### On the choice of pressure for a given heat capacity at 300 K of ScAl3 (Cu3Au type)

The question addressed is which pressure brings the heat capacity at 300 K of ScAl3 (Cu3Au type) to 21.87 J/(K·mol of atoms), within 0.08 J/(K·mol of atoms). Answers are obtained from PBEsol calculations carried out in VASP. Within this study, a crystal can be evaluated at 0, 5, 10, 15 and 20 GPa only.

The initial setting is 5 GPa. This gives 22.25 J/(K·mol of atoms).

The result lies above the target. To establish which way to proceed, the calculation is repeated at 10 GPa, with the result 21.82 J/(K·mol of atoms).

The target of 21.87 J/(K·mol of atoms) is thereby met within the tolerance, and the search stops here.